The aim of this part was to find the strain along [100] under uniaxial stress at which the transverse strain of CeHf3Si4 (Pm) reached 0.161 %, within 0.030 %. To answer this, calculations were run with SevenNet-l3i5 in SevenNet 0.13.0. The only settings at which runs could be carried out were -1, -0.5, +0.5 and +1 %.

The search began at +1 %, with a result of -0.270 %. At this point the value was too low. From physics, a crystal that is stretched in one direction usually shrinks across it. Following this, +0.5 % was run next and gave -0.136 %.

The last two runs, joined by a straight line, pointed to about -0.61 %. Since the nearest available setting was -0.5 %, the run was made there. It gave 0.141 %. This was within the tolerance of the target, so the search ended.